Here the task is to find, among 12 crystals that contain sodium, a crystal with a bulk modulus of 55.8 GPa, within 5.0 GPa. The bulk modulus is calculated in MACE with MACE-MPA-0, candidate by candidate. From earlier calculations, the formation energies of the candidates are as follows.

```
candidate          formation energy (eV/atom)
Na2GaInS4 (I-4)                        −0.926
NaPd2O3 (R-3m)                         −0.892
NaSbTeSe (R3m)                         −0.564
Na2LaNdO4 (I-4m2)                      −2.810
Na2LiAgO2 (C2/c)                       −1.106
Na4SeSO8 (F222)                        −1.733
Na6BiAs (P4/mmm)                       −0.355
Na4SiGeO6 (Cm)                         −2.206
BaNaCePO6 (F-43m)                      −2.628
NaLuZr2O6 (Fm-3m)                      −2.914
Na6Te5O (P31m)                         −0.831
Na5InSe4 (P2_1/m)                      −1.004
```

Previous results for crystals that contain sodium show formation energy and bulk modulus mostly moving in opposite directions, those with a higher formation energy having a lower bulk modulus. This guides the selection. The first candidate is Na2LaNdO4, whose bulk modulus comes out as 87.3 GPa. To bring the value down, a crystal with a higher formation energy is needed. Na4SiGeO6, with −2.206 eV/atom, gives 58.5 GPa. This crystal meets the target, and the search ends after two runs.